Which of 13 crystals that contain niobium has a formation energy of −1.767 eV/atom, within 0.070 eV/atom? We calculate the formation energy with PBEsol in VASP 6.6.1, one candidate at a time. The mean nearest-neighbour distance of each candidate is known from earlier calculations and is listed below.

| candidate | structure | mean nearest-neighbour distance (Å) |
|---|---|---|
| Ta2Nb3N5 | R-3m | 2.180 |
| Nb2W3 | Fmmm | 2.737 |
| Sc2TaNbAg4 | Pmm2 | 2.879 |
| HfTa2Nb3C6 | Cm | 2.222 |
| TaNbMo2 | C2/m | 2.743 |
| TaNbW2S2O6 | Cm | 2.054 |
| Hf2NbN3 | P-3m1 | 2.213 |
| NbW4 | I4/mmm | 2.736 |
| ZrHf2Nb2N5 | Immm | 2.213 |
| NbW2 | I4/mmm | 2.745 |
| Hf2NbAlO8 | I-4 | 1.891 |
| TaNb5C6 | P-6m2 | 2.256 |
| Ti3NbC4 | Pm-3m | 2.169 |

We can narrow the search with a trend seen in earlier results for crystals that contain niobium: those with a larger mean nearest-neighbour distance mostly also have a higher formation energy.

The search starts with Nb2W3, which gives −0.058 eV/atom. That is too high. Moving to a smaller mean nearest-neighbour distance, we take Ta2Nb3N5, whose mean nearest-neighbour distance is 2.180 Å. Its result is −1.161 eV/atom. Too high. The next choice is TaNbW2S2O6, with a smaller mean nearest-neighbour distance of 2.054 Å, and it yields −1.785 eV/atom. This crystal is the one we were looking for, so the search ends after three runs.